## Search among crystals that contain arsenic for a target mean nearest-neighbour distance

Task: find which of 11 crystals that contain arsenic had a mean nearest-neighbour distance of 2.634 Å, within 0.008 Å. The mean nearest-neighbour distance was calculated with GFN1-xTB in tblite 0.8.0, one candidate at a time. The mean atomic mass of each candidate was already known:

| candidate | structure | mean atomic mass (u) |
|---|---|---|
| In3AsP2 | P6_3mc | 80.22 |
| Al2AsP | P4/mmm | 39.96 |
| Al4SbAsP2 | Pmm2 | 45.82 |
| Al2GaAsP2 | P3m1 | 43.43 |
| InAs | wurtzite | 94.87 |
| Al5AsP4 | I-4 | 33.37 |
| In7As5P2 | R3m | 88.59 |
| AlGa3SbAs3 | Amm2 | 72.83 |
| Ga4InAs4N | R3m | 70.74 |
| Al4GaBiAs4 | R3m | 68.63 |
| AlGa6As5P2 | R3m | 62.99 |

Previous results for crystals that contain arsenic had shown that the mean nearest-neighbour distance was mostly larger where the mean atomic mass was higher. This was used to pick candidates.

1. First candidate: Al2AsP. Its mean nearest-neighbour distance came out as 2.554 Å.
2. Result too low. Moved to a higher mean atomic mass with AlGa6As5P2 (62.99 u): 2.453 Å.
3. The run on AlGa6As5P2 did not follow the rule of thumb and took the result away from the target. Other factors besides the mean atomic mass were at work. The search went on. Since the value was too low, the next candidate needed a higher mean atomic mass. InAs, at 94.87 u, was run and gave 2.633 Å.

The value fell within the tolerance, so the search ended with this crystal.